Which of the 10 crystals that contain lutetium reaches a Grüneisen parameter of 1.616, within 0.030, follows from calculations with PBEsol in VASP 6.6.1, run for one candidate at a time. Earlier calculations provide the Debye temperature of every candidate. The table shows these values.

```
candidate              elastic Debye temperature (K)
Lu2ZrB6 (R-3m)                                   721
Lu3InC (Pm-3m)                                   329
LuNi2Si2 (I4/mmm)                                410
LuPO4 (I4_1/amd)                                 491
LuBi2ClO4 (P4/mmm)                               285
Lu2VPO8 (I-4m2)                                  451
LuCuS2 (P3m1)                                    302
LuCo3B2 (P6/mmm)                                 563
LuZnSn (half-Heusler)                            206
LuAl2 (cubic Laves)                              391
```

Among crystals that contain lutetium, a higher Debye temperature mostly goes with a smaller Grüneisen parameter, according to earlier results. The search uses this to choose candidates.

A calculation for Lu3InC, the first candidate, gives a Grüneisen parameter of 1.231.

That is too low, so the next candidate has a lower Debye temperature: LuZnSn, with a Debye temperature of 206 K. It gives 2.181.

A straight line through the last two results puts the target at a Debye temperature of about 279 K. Among the remaining candidates, LuBi2ClO4 comes nearest (285 K) and gives 1.428.

After three runs, the search stops with no crystal found. The results and the guiding rule give the wanted crystal a Debye temperature between 206 K and 285 K, yet none of the untried candidates lies there. LuBi2ClO4 comes closest, with 1.428.